Among 16 crystals of space group C2/m, we looked for one with a density of 5.30 g/cm³, within 0.40 g/cm³. The density was calculated with PET-OMat-S in UPET 0.3.1, candidate by candidate.

The mean atomic mass did not need calculating. It was known for all candidates, as follows.

```
candidate   mean atomic mass (u)
ZrTa2N3                     82.5
ZrW5N6                      91.2
InSn                       116.8
ZnCu6                       63.8
K4AlCuF8                    28.5
Na3InCo2O6                  33.1
Ni3Se4                      70.3
Nb4V2C3N3                   46.0
Zr2Si3Sb                    64.7
Y6ScAlN8                    44.8
Li3Co2NiO6                  24.4
In2Ni3Sb2                   92.7
Au3BiTe4                   163.8
Sc2Si2O7                    23.5
KPS3                        33.3
TaV2WC4                     64.3
```

For crystals of space group C2/m, earlier data linked mean atomic mass and density. A higher mean atomic mass mostly came with a higher density. That guided which candidate we tried.

Ni3Se4 was calculated first. The density was 6.96 g/cm³. Above the target. A crystal with a lower mean atomic mass was needed. We took Nb4V2C3N3 (46.0 u), which gave 7.22 g/cm³. Against the rule of thumb, Nb4V2C3N3 took us further from the target. Clearly mean atomic mass was not the only factor. The search continued. With the result above the target, Li3Co2NiO6 follows, having a mean atomic mass of 24.4 u, which is lower. Its result is 4.86 g/cm³. Fitting a straight line to the last two results gave a mean atomic mass of about 28.4 u. The next run was on K4AlCuF8, with 28.5 u. The value was 2.89 g/cm³. The value for K4AlCuF8 went the wrong way. Mean atomic mass did not explain everything. We kept searching. To bring the value up, I picked Y6ScAlN8, with a higher mean atomic mass (44.8 u), and got 5.48 g/cm³. This was the one. It met the target of 5.30 g/cm³, and the search ended after five runs.